# Which of the crystals of space group Pc that contain phosphorus reaches the wanted bulk modulus

This section follows a search through 9 crystals of space group Pc that contain phosphorus for a bulk modulus of 82.87 GPa, with a tolerance of 2.00 GPa, where each candidate was calculated in turn with MACE-MPA-0 in MACE 0.3.16. Previous calculations supply the mean nearest-neighbour distance for all candidates, listed in the table that follows.

| candidate | mean nearest-neighbour distance (Å) |
|---|---|
| Zn2SiGeP4 | 2.3125 |
| TaBiP4O10 | 1.6733 |
| AlGaInP3 | 2.4099 |
| TaSbP4O10 | 1.6668 |
| In4As3P | 2.6276 |
| TaNbP2 | 2.5063 |
| Cd2GeSnAsP3 | 2.4650 |
| TaAsP4O10 | 1.6529 |
| Al4As3P | 2.4270 |

The choice of candidates was guided by a trend seen earlier for crystals of space group Pc that contain phosphorus: where the mean nearest-neighbour distance is larger, the bulk modulus is mostly higher as well.

The search begins with TaAsP4O10, which gives a bulk modulus of 41.13 GPa. As the result falls short of the target, TaBiP4O10, with a larger mean nearest-neighbour distance of 1.6733 Å, is calculated next and gives 43.38 GPa. The value is too low, which points to a crystal with a larger mean nearest-neighbour distance, and Zn2SiGeP4, whose mean nearest-neighbour distance is 2.3125 Å, yields 80.99 GPa. That matches 82.87 GPa within the tolerance, so this crystal is the one being looked for.